# AlGaSbAs (R3m): biaxial strain in the (0001) plane required for a given density

This search determined the biaxial strain in the (0001) plane at which the density of AlGaSbAs (R3m) equalled 4.51 g/cm³ within 0.01 g/cm³, using PET-OMat-S in UPET 0.3.1. The available settings were limited to -0.8, 0, +0.8 and +1.6 %, and no runs were made at other values.

The run at −0.8 % came first and gave 4.56 g/cm³. 0 % was tried next and gave 4.50 g/cm³. It had been chosen because the value was too high and because stretching a crystal usually lowers its density. This met the tolerance, and the search stopped after two runs. An interpolation between the runs gave about −0.133 % as the setting for exactly 4.51 g/cm³.